Target: a formation energy of −0.6168 eV/atom within 0.0400 eV/atom, among 12 crystals that contain sulfur. Each candidate is calculated in turn with PBEsol in the unnamed plane-wave code.

Each candidate's volume per atom is already known from earlier calculations:

\begin{tabular}{lr}
\hline
candidate & volume per atom (Å³) \\
\hline
Mg4TeSe2S (Pm) & 26.76 \\
Cd2Pb2TeS3 (R3m) & 31.75 \\
Hg4Se3S (Cm) & 27.95 \\
Ag2H6SeSO10 (P1) & 11.51 \\
Cd3SeS2 (Imm2) & 25.78 \\
TaTeS (I-4m2) & 23.69 \\
ScTlS2 (P6\_3/mmc) & 22.17 \\
Sn8Te4SeS3 (R-3m) & 27.44 \\
LiInSeS (I2\_12\_12\_1) & 24.00 \\
Cd3Se2S (Cc) & 26.92 \\
ZnCd3S4 (P3m1) & 23.29 \\
Li12Ga4SO11 (Amm2) & 10.73 \\
\hline
\end{tabular}

Previous results for crystals that contain sulfur mostly pair a larger volume per atom with a higher formation energy, and candidates are chosen accordingly.

First candidate: Hg4Se3S, −0.1975 eV/atom. The result is too high, which points to a smaller volume per atom. The next candidate is therefore ScTlS2, with a volume per atom of 22.17 Å³, and it gives −1.4177 eV/atom. Linear estimate for volume per atom: about 25.96 Å³. Next Cd3SeS2, the nearest remaining at 25.78 Å³: −0.6160 eV/atom. This crystal is the one looked for, and the search ends here.